**Tuning TaBi2SbO10 (P4mm) to a chosen lattice parameter c by varying the pressure**

Using UPET with PET-OMat-S, we search for the pressure at which TaBi2SbO10 (P4mm) has a lattice parameter c of 9.75 Å, to within 0.06 Å. Runs can be done at 0, 1.5, 3 and 4.5 GPa, but not at any setting in between or beyond.

We start at 0 GPa and get 9.95 Å.

The value we have is too high, and we know that pressure usually shortens the lattice parameters. That points us to 3 GPa. This run gives 9.39 Å.

Drawing a straight line through the last two points puts the target near 1.1 GPa, so we run at 1.5 GPa, the closest setting available, and get 9.63 Å.

None of the available settings works. The target of 9.75 Å falls between the results for the neighbours 0 GPa and 1.5 GPa, and both miss by more than the tolerance. Of the two, 1.5 GPa comes closest with 9.63 Å. A straight line between the results suggests about 0.9 GPa.